# Finding the share of N replaced by As at which AlN (wurtzite) reaches a target Debye temperature

The question: at which share of N replaced by As does the Debye temperature of AlN (wurtzite) reach 901 K, within 30 K? We answer it with PBEsol calculations in VASP. Only 0, 16.7, 66.7, 83.3 and 100 % can be used as settings.

The first run is at 83.3 %. It gives 412 K.

The result lies below the target. To see which way to move, we run at 100 %. The value there is 374 K.

The value moved away from the target. So we go the other way, to 16.7 %. This gives 742 K.

Right direction, too short a step. Next run: 0 %. Result: 917 K.

That is close enough to 901 K. We stop here.

Interpolated between runs: 901 K at about 1.5 %.